The aim is to find the strain along [1-100] under uniaxial stress at which the maximum zone-centre phonon frequency without LO shift of ZrHfSe2S2 (P-3m1) reaches 328 cm⁻¹, to within 1 cm⁻¹. Calculations with PBE+D3(BJ) in VASP are used for this. The choice of setting is confined to 0, +1, +2 and +3 %.

A first run at +3 % yields 318 cm⁻¹. The search began at one end of the range, where the value came out too low. Moving to the only side left, +1 % gives 324 cm⁻¹. Drawing a straight line through the last two results gives about -0.3 %, so the next run is at 0 %, the nearest setting. It gives 328 cm⁻¹. That is close enough to 328 cm⁻¹, and the search finishes here.

Table of runs, in order of execution:

```
strain (%)  max. phonon at Γ, no LO shift (cm⁻¹)
3                                            318
1                                            324
0                                            328
```